At what share of O replaced by S does NaO (P-62m) reach a lattice parameter c of 5.39 Å, to within 0.03 Å? I run r2SCAN calculations in the unnamed plane-wave code to answer that. The available runs cover 0, 16.7, 66.7, 83.3 and 100 %, with nothing in between.

The first result, at 16.7 %, is 4.59 Å.
That is too low, and one run does not tell me which way to go, so I make a second run at 83.3 %. It gives 5.30 Å.
The last step goes the right way but not far enough, so I move on to 100 %. It gives 5.37 Å.
That is within the tolerance, and the search stops here.